Sought: the strain along [110] under uniaxial stress that gives AlNi (CsCl type) a uniaxial stress of 1.585 GPa ± 0.300 GPa. Method: EAM. Program: LAMMPS 22 Jul 2025. Calculations are available only at -2, -1, +1 and +2 %.

At -1 %, the calculation yields -1.578 GPa. The result is too low. The next setting, +2 %, was taken on the side indicated by the fact that more stretching needs more tensile stress. It gave 3.334 GPa. By a linear estimate from the two latest runs, the target lies at about +0.9 %. The run is made at +1 %, the nearest possible setting, and gives 1.631 GPa. This is within the tolerance of the target, and the search ends.

Below, each run described above appears in the order it was made.

<table>
<tr><th>strain (%)</th><th>uniaxial stress (GPa)</th></tr>
<tr><td>-1</td><td>-1.578</td></tr>
<tr><td>2</td><td>3.334</td></tr>
<tr><td>1</td><td>1.631</td></tr>
</table>